For GaB2PN2 (I-4m2), a minimum direct gap of 1.92 eV is targeted, with a tolerance of 0.01 eV. The biaxial strain in the (001) plane is varied, and each setting is calculated with HSE06@PBE in GPAW. The crystal structures had been relaxed with PBEsol before these calculations. Each calculation must use one of the settings -1.2, 0, +1.2 and +2.4 %. Settings outside this list are not available.

At 0 %, the result is 1.88 eV. The result lies below the target. To find the direction, a second run follows at +2.4 %, giving 1.96 eV. The last two runs suggest, by a linear estimate, a setting of about +1.2 %. The closest available one is +1.2 %. It gives 1.92 eV. With this result, the target of 1.92 eV is met within the tolerance. The search is complete.